Calculations with PBEsol in the unnamed plane-wave code are carried out on 10 crystals of two elements, one at a time, to find one with a density of 7.14 g/cm³, within 0.30 g/cm³.

The following table lists the candidates and their known mean atomic mass.

| candidate | structure | mean atomic mass (u) |
|---|---|---|
| Ca2Pd | antifluorite | 62.19 |
| LaB6 | Pm-3m | 29.11 |
| CdS | rock salt | 72.23 |
| LiBr | wurtzite | 43.42 |
| MoP | rock salt | 63.46 |
| TiAu | CsCl type | 122.42 |
| HfO2 | Pbca | 70.16 |
| CoW3 | P4/mmm | 152.61 |
| GaS | P6_3/mmc | 50.89 |
| CuF2 | P2_1/c | 33.85 |

Earlier results for crystals of two elements show that those with a higher mean atomic mass mostly have a higher density. This relation is used to guide the choice of candidates. The search begins with CoW3. Its density is calculated to be 17.65 g/cm³. As the result is too high, a candidate with a lower mean atomic mass is taken next. For MoP (63.46 u), the calculation gives 7.16 g/cm³. This crystal meets the criterion, and no further candidates need to be examined.